Crystals that contain cadmium: search for a given band gap

Among 10 crystals that contain cadmium, we looked for a band gap of 0.587 eV to within 0.080 eV, calculating one candidate at a time with PBEsol in GPAW. Values of formation energy for all candidates were available from earlier calculations:

| candidate | formation energy (eV/atom) |
|---|---|
| MnCrCdO4 (C2/c) | -1.600 |
| In2CdSiO6 (P-6m2) | -1.559 |
| KCdCO3F (P-6m2) | -1.771 |
| CdPbTeS (P3m1) | -0.313 |
| HfCd2Cu4SnS8 (Amm2) | -0.601 |
| Zr10AlCd6Sn (P-31m) | -0.159 |
| Cs2MgCdBr6 (P-3m1) | -1.617 |
| BeCd2TeSe2 (P3m1) | -0.496 |
| CdCu4HgSi2Se8 (Pm) | -0.322 |
| Cd2TeSe (Pmc2_1) | -0.461 |

We used a trend from earlier results for crystals that contain cadmium: those with a higher formation energy mostly have a smaller band gap.

For BeCd2TeSe2, the first candidate, the result was 0.948 eV. Since the result was too high, we chose CdPbTeS, with a higher formation energy (-0.313 eV/atom). Its result was 0.603 eV. The result was within the tolerance, and the search ended with this crystal.